Calculations with VASP at the PBE level are employed to determine the strain along [0001] under uniaxial stress at which the volume per atom of NaRuO2 (R-3m) equals 11.108 Å³ within 0.006 Å³. Because runs can be performed only at -4.5, -3, -1.5 and 0 %, the discussion that follows is confined to these settings.

The search begins at -1.5 %, where the result is 11.044 Å³. The result so far was too low, and since stretching a crystal usually gives it more volume, the next run used 0 %, which gave 11.109 Å³.

Since this meets the target of 11.108 Å³ within the tolerance, the search ended here, having required two runs in all. Exactly 11.108 Å³ would, by interpolation between the runs, be attained near -0.02 %.